Maximum gap near the Fermi level across point defects in crystals that contain aluminium

Target: a maximum gap near the Fermi level of 1.584 eV, within 0.100 eV. The candidates are 14 point defects in crystals that contain aluminium. We run PBEsol calculations in VASP, one crystal after another.

For each candidate, the distance to the site's neighbours is known from earlier calculations. The table lists these values.

| candidate | crystal structure | defect | mean distance to neighbours (Å) |
|---|---|---|---|
| YAl2GaN4 | P-42m | Cd-doped, cell of 32 atoms | 2.2543 |
| AlN | wurtzite | 5.56% C, −0.5% biaxial strain in the (0001) plane | 1.9486 |
| ScAl3O6 | R3 | Ti-doped, cell of 40 atoms | 2.0582 |
| Al2Ga2InAs5 | R3m | Mg-doped, cell of 30 atoms | 2.5639 |
| AlIn2AsP2 | P3m1 | Te-doped, cell of 24 atoms | 2.8270 |
| AlInAsP | R3m | Ge-doped, cell of 28 atoms | 2.5129 |
| Al2PN | Cm | 16.7% Zn | 1.9892 |
| Al2GaSb3 | I-4m2 | Se-doped, cell of 30 atoms | 2.5947 |
| Al2GaInO6 | R3 | 8.33% N | 2.0183 |
| GaAlN2 | P3m1 | 11.1% Ge | 1.9097 |
| Al2SbAs | Pmn2_1 | Se-doped, cell of 32 atoms | 2.5732 |
| Al2AsPO8 | I-4 | Hg-doped, cell of 24 atoms | 2.1445 |
| ScAl2N3 | Cm | 5.56% C | 2.0308 |
| NbAlO4 | C2/m | 25% Ga | 1.9760 |

We pick candidates using earlier results for point defects in crystals that contain aluminium. In that group, a larger distance to the site's neighbours mostly means a smaller maximum gap near the Fermi level.

1. For GaAlN2 with 11.1% Ge, the first candidate, we get 2.465 eV.
2. This is too high. So we pick a crystal with a larger distance to the site's neighbours: Hg-doped Al2AsPO8, at 2.1445 Å. It gives 2.903 eV.
3. Hg-doped Al2AsPO8 went the wrong way. The distance to the site's neighbours alone does not decide the outcome. Since the value is too high, we look for a larger distance to the site's neighbours. Ge-doped AlInAsP has 2.5129 Å. It gives 0.820 eV.
4. Too low. We move to a smaller distance to the site's neighbours and try Cd-doped YAl2GaN4 (2.2543 Å). The result is 1.621 eV.

This crystal matches the target within the tolerance. The search is done.